### Searching films with (11-20) faces that contain yttrium for a crystal with a given density of states near the Fermi level

Among 11 films with (11-20) faces that contain yttrium, the search looks for one with a density of states near the Fermi level of 1.80 states/eV per atom, within 0.04 states/eV per atom. Each candidate is calculated separately with PBEsol in VASP.

Values of the mean nearest-neighbour distance, known from earlier calculations, are available for every candidate:

```
candidate       crystal structure                     film  mean nearest-neighbour distance (Å)
Y(11-20)                      hcp                    7.2 Å                                3.396
YB2(11-20)                      –   10 Å, Y at the surface                                2.047
Y2ZrB6(11-20)                   –  10 Å, Zr at the surface                                2.041
YTiC(11-20)                     –   7 Å, Ti at the surface                                2.124
Lu2YMg3(11-20)                  –   10 Å, Y at the surface                                3.212
LuYPCl(11-20)                 R3m                    3.9 Å                                2.587
YScC(11-20)                     –   7 Å, Sc at the surface                                2.195
Y2AlB6(11-20)                   –  10 Å, Al at the surface                                2.038
Lu2YB6(11-20)                   –   10 Å, Y at the surface                                2.025
Y2HfB6(11-20)                   –  10 Å, Hf at the surface                                2.037
Y2C(11-20)                      –    7 Å, Y at the surface                                2.279
```

In films with (11-20) faces that contain yttrium, the density of states near the Fermi level is mostly higher when the mean nearest-neighbour distance is larger, as earlier results show. The search uses this trend to pick candidates.

1. Calculation of YScC(11-20) comes first and gives 1.05 states/eV per atom.
2. To raise the result, the search moves to a larger mean nearest-neighbour distance, choosing Y(11-20) (3.396 Å). Its result is 1.81 states/eV per atom.

That is within the tolerance, which ends the search with this crystal.